Locating the share of Sb replaced by Bi at which TaFeSb (half-Heusler) reaches a set lattice parameter a

The aim is to find the share of Sb replaced by Bi at which TaFeSb (half-Heusler) has a lattice parameter a of 5.92 Å, to within 0.01 Å. Calculations use PBEsol in CP2K. The setting can take the values 0, 25, 50, 75 and 100 %, and runs at intermediate settings are not possible.

We start at 100 % and obtain 6.05 Å.

Run one was made at the edge of the available settings. Its value was too high, which leaves settings on one side only. Setting 75 % comes next and gives 6.02 Å.

The change was in the right direction but too small. The next run, at 50 %, yields 5.99 Å.

The value moved toward the target without reaching it. At 25 %, further on, the result is 5.95 Å.

Drawing a straight line through the last two points gives about 6 %. The nearest setting we can use, 0 %, yields 5.92 Å.

With this, the target is met and the search is complete.

The runs from this report are summarised below in the order they were made.

| share replaced (%) | a (Å) |
|---|---|
| 100 | 6.05 |
| 75 | 6.02 |
| 50 | 5.99 |
| 25 | 5.95 |
| 0 | 5.92 |